### Finding the biaxial strain in the (0001) plane for a target in-plane stress in AlBN2 (R3m)

At which biaxial strain in the (0001) plane does the in-plane stress of AlBN2 (R3m) come to 4.56 GPa? The answer is found by calculations with LDA in Quantum ESPRESSO 7.5. A deviation of up to 0.60 GPa is accepted. The available settings are limited to -1, -0.5, +0.5 and +1 %.

At +1 %, the first run gives 5.79 GPa. The current value is too high. It is known that more stretching needs more tensile stress. The search therefore moves to −0.5 %, which gives −3.08 GPa. The target lies between the results at −0.5 % and +1 %. The next run is at +0.5 %, between these two settings. It gives 2.96 GPa. For +0.5 % and +1 %, the two results lie on opposite sides of 4.56 GPa. These settings are neighbours, so no setting in between can be tried. Neither result is within the tolerance. The closer one is 5.79 GPa, from +1 %. Linear interpolation gives an estimate of about +0.78 %.